# Finding the biaxial strain in the (001) plane that gives Fe2CoNi (P4/mmm) a chosen volume per atom

In this search, the setting that changes is the biaxial strain in the (001) plane, and the goal is a volume per atom of 11.516 Å³ for Fe2CoNi (P4/mmm), within 0.004 Å³. All runs use PBE in Quantum ESPRESSO 7.5. The calculations can only be carried out at a fixed set of settings, namely -1, -0.5, 0, +0.5 and +1 %.

We begin at -1 %, which gives 11.490 Å³. The value so far is too low. Since stretching a crystal usually gives it more volume, the next setting to try is 0 %, on the side this points to. It gives 11.539 Å³. Following a straight line through the latest two runs leads to roughly -0.47 %. At -0.5 %, the closest setting, the value is 11.516 Å³. This is close enough to the target of 11.516 Å³, so the search stops after three runs.

For reference, all the runs mentioned so far are collected here in the order they were made.

| strain (%) | volume per atom (Å³) |
|---|---|
| -1 | 11.490 |
| 0 | 11.539 |
| -0.5 | 11.516 |